## Finding the biaxial strain in the (001) plane that gives SiGe2SnO8 (C2/m) the right density

The aim here is to find the biaxial strain in the (001) plane at which the density of SiGe2SnO8 (C2/m) reaches 5.690 g/cm³, within 0.020 g/cm³. Calculations with MACE-MPA-0 in MACE 0.3.16 provide the answer. Runs are available at -3, -1.5, 0, +1.5 and +3 % and at no other settings.

Starting at 0 %, the calculation returns 5.861 g/cm³. It is known that stretching a crystal usually lowers its density. Since the value found so far is too high, the search shifts accordingly to +1.5 %, where the result is 5.777 g/cm³. A linear estimate from the last two runs points to roughly +3.1 %, so the next run uses the nearest available setting, +3 %, and yields 5.694 g/cm³. The result sits close enough to the target to count as a hit, and the search finishes after three runs.